This section asks which number of layers gives InS (P6_3/mmc) an electron affinity of 4.11 eV, within 0.02 eV, and answers it with HSE06 calculations in VASP 6.6.1. The crystal structures had been relaxed beforehand with PBE+D3(BJ). Calculations can be done at 1, 2, 3 and 4 layers and at no other setting.

A first calculation at 2 layers yields 4.30 eV. The value is too high. Since a single run does not show the direction, a second one follows at 4 layers and gives 4.43 eV.

Moving the other way, since the last step led away from the target, the next run at 1 layer gives 4.12 eV. The result lies close enough to 4.11 eV, so the search stops after three runs.